Calculations with TPSS in VASP 6.6.1 are made for one candidate at a time, to find which of 13 crystals that contain yttrium has an effective hole mass of 0.701 mₑ within 0.080 mₑ.

Values of the band gap, obtained in earlier calculations, are given for each candidate in the following table.

<table>
<tr><th>candidate</th><th>structure</th><th>band gap (eV)</th></tr>
<tr><td>YGaN2</td><td>R-3m</td><td>1.5</td></tr>
<tr><td>YGaN2</td><td>P-4m2</td><td>0.4</td></tr>
<tr><td>KYMgN2</td><td>P-4m2</td><td>1.1</td></tr>
<tr><td>Y2ScInN4</td><td>Pmmm</td><td>0.7</td></tr>
<tr><td>YScGaN3</td><td>P3m1</td><td>0.8</td></tr>
<tr><td>YAlN2</td><td>R-3m</td><td>0.7</td></tr>
<tr><td>YNbO4</td><td>P2_1</td><td>2.5</td></tr>
<tr><td>LuYO3</td><td>cubic perovskite</td><td>1.0</td></tr>
<tr><td>Y2GaN3</td><td>Cm</td><td>1.2</td></tr>
<tr><td>Y4Hf2TiSnO14</td><td>C2/m</td><td>3.1</td></tr>
<tr><td>Y2SiGeO7</td><td>Cm</td><td>4.7</td></tr>
<tr><td>Y4Hf3SnO14</td><td>R-3m</td><td>3.6</td></tr>
<tr><td>LuYSi2O7</td><td>C2</td><td>5.1</td></tr>
</table>

For crystals that contain yttrium, a larger band gap has mostly been found together with a larger effective hole mass. The next candidate is chosen on this basis.

For YScGaN3, taken first, the effective hole mass is found to be 0.598 mₑ. This is too low, so a crystal with a larger band gap is taken next: LuYO3, with 1.0 eV. It gives 0.731 mₑ. The target is met by this crystal, so no further candidates are examined.